The density is to be 5.587 g/cm³, within 0.300 g/cm³, for one of 10 crystals that contain niobium. Candidates are calculated singly with r2SCAN, using GPAW. The candidates are listed below with their mean atomic mass, which is known beforehand.

```
candidate	mean atomic mass (u)
NbCo4W (P-6m2)	85.4
Ta2NbW2C5 (C2/m)	88.3
TaNbC2 (P4/mmm)	74.5
Nb4CN3 (Pm-3m)	53.2
TaNb2C3 (Cm)	67.1
YNbNi2Sn2 (R3m)	89.4
TiTaNb2Cu4 (P4mm)	83.6
NbAlC (P4/nmm)	44.0
TaNbW5Mo (R3m)	161.1
YNbSi2O8 (I-4m2)	30.5
```

Among crystals that contain niobium, a higher mean atomic mass has mostly gone with a higher density in earlier results, and we use this to choose.

First, Nb4CN3: 8.164 g/cm³. The value is too high. Moving to a lower mean atomic mass, YNbSi2O8 (30.5 u) gives 4.574 g/cm³. A straight line through the last two results puts the target at a mean atomic mass of about 36.9 u. Of those left, NbAlC is nearest (44.0 u) and gives 5.580 g/cm³. The result agrees with the target of 5.587 g/cm³ within the tolerance, so this is the crystal sought.